The 12 candidates are crystals of space group Pm-3m, and the aim is a bulk modulus of 47 GPa within 9 GPa. Calculations use r2SCAN in VASP, one candidate per run. Values of volume per atom from earlier calculations are given for each candidate in the table below.

```
candidate  volume per atom (Å³)
Co4N                     10.197
GaIn3As4                 22.056
Sr3AsBr3                 34.990
Hf4CN3                   11.707
Pt4Se3S                  17.555
TiCr3N4                   9.209
Hg3PbTe4                 30.020
Ti4CN3                    9.664
Pb4TeS3                  28.798
CaB6                     10.135
Zr4CN3                   12.313
Mg3CdO4                  10.586
```

The choice was guided by earlier results for crystals of space group Pm-3m: where the volume per atom is larger, the bulk modulus is mostly lower.

The first candidate is Co4N, with a bulk modulus of 231 GPa. The result is too high, so a crystal with a larger volume per atom is taken next: Pb4TeS3, with 28.798 Å³. It gives 54 GPa. This crystal is the one sought, and the search ends.